With MACE-MPA-0 in MACE, the Young's modulus of 10 crystals of space group Pmm2 is calculated in turn to find one within 10 GPa of 100 GPa. Earlier calculations supply the following values of volume per atom:

| candidate | volume per atom (Å³) |
|---|---|
| Nb2WMo | 16.91 |
| TaNb3AsP3 | 16.00 |
| AlInAsP | 24.76 |
| TaW3C2N2 | 10.37 |
| Al3In3AsP5 | 23.87 |
| Co7W | 11.39 |
| Co6NiPd | 11.54 |
| TiTaGe2 | 16.38 |
| Al2CuAg | 15.09 |
| V2W2CN3 | 9.53 |

For crystals of space group Pmm2, earlier results link a larger volume per atom to lower values of Young's modulus in most cases, which guides the choice of candidate. For AlInAsP, the first candidate, the Young's modulus is 82 GPa. Too low. Moving to a smaller volume per atom, the next candidate is Al3In3AsP5 (23.87 Å³), which yields 96 GPa. This is the crystal that was looked for, and the search ends.